To find the pressure at which TiHgBi2O6 (P4mm) attains a density of 8.944 g/cm³, within 0.030 g/cm³, we performed a series of PET-OMat-S+D3(BJ) calculations with UPET. Since runs are possible only at 0, 2, 4 and 6 GPa, the answer is restricted to these values.

At 0 GPa, the initial run gives 8.300 g/cm³. It is known that pressure raises the density. As the current result was too low, this pointed to 4 GPa as the next setting, and the run there gave 8.741 g/cm³. Drawing a straight line through the last two points suggests that the target is reached at roughly 5.8 GPa. At the nearest available setting, 6 GPa, the calculation yields 8.937 g/cm³. This is close enough to the target of 8.944 g/cm³ to fall within the tolerance, which ended the search.